Find, with PET-MAD-S 1.6 in UPET, the biaxial strain in the (010) plane that gives ZrTiN2 (C2) a volume per atom of 10.9 Å³ within 0.1 Å³. The search is restricted to the settings -4.5, -3, -1.5 and 0 %.

At -4.5 %: 10.3 Å³. The current value is too low. As stretching a crystal usually gives it more volume, -3 % is the setting to try next. It gives 10.5 Å³. A straight line through the last two runs reaches the target near 0.0 %. The nearest available setting, 0 %, gives 10.9 Å³. The result is close enough to 10.9 Å³, so the search is complete after three runs.